Among 12 films that contain sulfur, one with an ionisation energy of 4.83 eV (tolerance 0.10 eV) is sought. Candidates are calculated one after the other with r2SCAN in VASP. The table below gives the mean nearest-neighbour distance of the candidates, as obtained in earlier calculations.

```
candidate       crystal structure    film  mean nearest-neighbour distance (Å)
Li2S(110)            antifluorite  10.1 Å                               2.4109
KLuS2(11-20)                 R-3m   4.0 Å                               2.7074
HgS(10-10)               wurtzite  10.8 Å                               2.5025
Cu2SiSeS2(010)               Imm2  22.0 Å                               2.1929
KHgS(001)                    C2/m   7.1 Å                               2.8338
SrS(110)                rock salt   4.2 Å                               2.8117
Mg3Se2S(10-10)              P-3m1  13.1 Å                               2.5339
MgS(11-20)               wurtzite  10.1 Å                               2.3966
K2S(111)             antifluorite   8.5 Å                               3.2041
CdHg4S5(100)                 Imm2   4.2 Å                               2.4717
BaSnS2(010)                P2_1/c   6.0 Å                               2.6788
Cd2SeS(11-20)                P3m1   8.4 Å                               2.5274
```

In earlier results for films that contain sulfur, crystals with a larger mean nearest-neighbour distance were mostly found to have a lower ionisation energy. This is taken into account when selecting the next candidate.

We start with KLuS2(11-20), which gives 5.59 eV. Since the value is too high, the next candidate is KHgS(001), with a larger mean nearest-neighbour distance of 2.8338 Å. Its result is 3.22 eV. From a linear estimate through the last two results, the target lies near a mean nearest-neighbour distance of 2.7479 Å. The closest remaining candidate is SrS(110), at 2.8117 Å, which gives 4.79 eV. Since this is within the tolerance of the target, no further crystals need to be examined.